The question is which share of Sb replaced by As brings the mean nearest-neighbour distance of MnSb (NiAs type) to 2.7010 Å, within 0.0100 Å. It is answered with PBE in GPAW 26.7.0. Values are available at 0, 25, 50, 75 and 100 %. Other settings have no entries.

The first run, at 50 %, gives 2.5985 Å. The result is below the target. A second run at 100 % shows the direction. It gives 2.5177 Å. The last step led away from the target. We turn back and run at 25 %. This gives 2.6711 Å. A linear estimate from the last two runs gives about 10 %. We run at the nearest setting, 0 %, and get 2.7406 Å. The search ends without a match. The target, 2.7010 Å, falls between the results for 0 % and 25 %. These are neighbouring settings, but neither is close enough. 25 % comes closest, at 2.6711 Å. Linear interpolation puts the target near 14 %.